We look for the biaxial strain in its plane that gives WS2 (single layer) a band gap of 1.852 eV, within 0.050 eV. Each run is a GLLB-SC calculation in GPAW 26.7.0. A separate method, LDA, was used earlier to relax the crystal structures. Runs were possible at a fixed set of settings only. These were -1.5, 0, +1.5 and +3 %.

A first calculation at 0 % gives 2.689 eV. That is too high. One run does not show which way to go, so we try −1.5 %. It gives 2.799 eV. We went the wrong way. At +3 %, on the opposite side, the calculation gives 1.850 eV. The value is within the tolerance. No further runs are needed.